Target: a longitudinal speed of sound of 6.03 km/s, within 0.08 km/s. Candidates: 17 crystals that contain cobalt. Method: PET-OMat-S in UPET 0.3.1, one candidate per run. From earlier calculations, the candidates have the following volumes per atom:

```
candidate	structure	volume per atom (Å³)
Mg2Co3Ni3C2	P4mm	10.86
FeCo2Cu	P4/mmm	11.29
Co5Ni2Pt3	P4/mmm	12.42
CoNiCu2	P4mm	11.30
HfCoSi	half-Heusler	16.11
CoPtIr2Si4	Pm	14.13
CoPdGe2	P2_1/c	14.84
TiNbCo4	R-3m	12.45
Al3Co3CuPt	P4mm	12.20
FeCoNiPt	Pmmm	12.39
ZrHfCo4Si4	C2/m	13.46
Fe3CoB2	Fmm2	8.95
Co3W3Si2GeSn	Pm	14.79
Al3CoNiRh	Immm	12.48
Al2Co5Pt	R-3m	12.11
CoNi6PdSi4Ge4	Cm	13.20
Mn3Co2Ni4Pt3	P2/m	12.75
```

Among crystals that contain cobalt, earlier results link a larger volume per atom to a lower longitudinal speed of sound in most cases. The search uses this. The search starts with TiNbCo4, which gives 6.29 km/s. Too high, so the search moves to a larger volume per atom and takes CoNi6PdSi4Ge4 (13.20 Å³), which yields 5.61 km/s. The last two results, joined by a straight line, place the target at a volume per atom of about 12.74 Å³. Mn3Co2Ni4Pt3, at 12.75 Å³, is nearest and gives 5.00 km/s. The value of Mn3Co2Ni4Pt3 went the wrong way, so the volume per atom does not settle the result on its own. The search continues. Since the result lies below the target, Al3CoNiRh comes next, with a smaller volume per atom of 12.48 Å³. Its value is 5.98 km/s. This crystal is the one sought, and the search ends.